### Tuning the transverse strain of Mn2CoPd (P4/mmm) by strain along [001] under uniaxial stress

Calculations with PBEsol, done in VASP, are used to find the strain along [001] under uniaxial stress at which the transverse strain of Mn2CoPd (P4/mmm) comes to -0.56 %, within a tolerance of 0.07 %. For reference, the available settings are -2, -1, +1 and +2 %, and no others.

Starting at +1 %, the calculation gives -0.37 %. The current value is too high. From physics, a crystal that is stretched in one direction usually shrinks across it, so the search steps to +2 %. This gives -0.74 %. The search ends without a match. The target of -0.56 % lies between the results for +1 % and +2 %, two neighbouring settings, but neither is within the tolerance. The closest is +2 %, with -0.74 %. A straight line between the two results reaches the target at about +1.5 %.